# H2C3S2 (P2_1/c): finding the pressure that gives the wanted band gap

For H2C3S2 (P2_1/c), which pressure gives a band gap of 2.329 eV? A result within 0.060 eV counts. We find out with DD-r2SCANH in VASP. Before these calculations, the structures had been relaxed with r2SCAN+D3(BJ). Pick from 0, 2, 4, 6 and 8 GPa. Those are the only settings we can run.

We start at 0 GPa. The result is 3.104 eV. Since the first setting was at the end of the list and gave a value that is too high, the remaining settings all lie on one side. We take 4 GPa. The result is 2.300 eV. Good, that is within the tolerance. No more runs are needed. An interpolation between the runs puts exactly 2.329 eV at roughly 3.86 GPa.